For Pt3Ru5 (Pmm2), the strain along [100] under uniaxial stress is sought at which the volume per atom comes to 14.351 Å³, with a tolerance of 0.010 Å³. Each run is a PBE calculation in the unnamed code. Calculations are available only at -2, -1, 0, +1 and +2 %.

The first run, at +1 %, gives 14.535 Å³.

So far the value is too high. It is known that stretching a crystal usually gives it more volume. The next run accordingly used 0 % and obtained 14.475 Å³.

From a linear estimate through the last two points, the target lies at about -2.1 %. The next run therefore uses -2 % and gives 14.346 Å³.

This meets the target 14.351 Å³ within the tolerance, and no further run is needed.

The table below lists all runs described above in the order in which they were carried out.

```
strain (%)  volume per atom (Å³)
1                         14.535
0                         14.475
-2                        14.346
```